We now ask which of 13 crystals of space group C2/c has a density of 6.037 g/cm³, within 0.100 g/cm³, calculating the density for one candidate at a time with r2SCAN in the unnamed plane-wave code. The table below lists the mean atomic mass of every candidate, which is known in advance.

```
candidate  mean atomic mass (u)
NaBiO2                     66.0
AuSbS3                     83.0
Mn5Ge2                     60.0
ScBiS2                     79.5
Ag2Au                     137.6
YScAlN3                    33.8
Sr2MgPd2                   82.5
BaN2                       55.1
ScPS2                      35.0
LiZn2O3                    30.9
ScAsS2                     46.0
TiSiGe                     49.5
ScSbS2                     57.7
```

Within crystals of space group C2/c, earlier results show that a higher density is mostly found together with a higher mean atomic mass, and we let this guide the choice.

1. The first candidate is Sr2MgPd2, and the calculation gives a density of 5.313 g/cm³.
2. As the last result is too low, we pick AuSbS3, whose mean atomic mass of 83.0 u is higher, and find 5.983 g/cm³.

With 5.983 g/cm³, AuSbS3 meets the target of 6.037 g/cm³, after two runs in all.